We determine at what share of Ti replaced by Pd the gap between filled and empty levels of TiO2 (I4_1/amd) comes to 2.277 eV within a tolerance of 0.050 eV. The calculations are carried out with OFR2 in VASP. The geometries entering the calculations had been obtained earlier by relaxation with HSE06. Within the present set of calculations, the setting can take only the values 0, 5.56, 10 and 25 %, and values in between are not accessible.

We begin at 5.56 %, where the calculation yields 1.796 eV. This value is too low, and since a single run does not show which way to go, a second run is made at 10 %. It gives 1.775 eV.

The previous step led in the wrong direction. We therefore continue at 0 %, on the opposite side, where the result is 2.286 eV. The result therefore agrees with the target of 2.277 eV within the tolerance, and no further runs are needed. An interpolation between the calculated points indicates that the value would equal 2.277 eV at roughly 0.10 %.